## AlP (zinc blende) and its lattice thermal conductivity at 300 K: a scan of pressure

Runs with PET-MAD-S 1.6 in UPET are used to determine the pressure at which AlP (zinc blende) has a lattice thermal conductivity at 300 K of 116.89 W/(m K), within 1.00 W/(m K). Runs can be carried out at 0, 1.5, 3 and 6 GPa, and nowhere in between.

The first run, at 3 GPa, gives 127.25 W/(m K).

This lies above the target. To establish the direction, a second run is carried out at 1.5 GPa, which gives 122.59 W/(m K).

On a linear estimate from the two latest runs, the target lies near −0.3 GPa. The nearest setting is 0 GPa, giving 116.23 W/(m K).

As this is within the tolerance around the target, the search ends.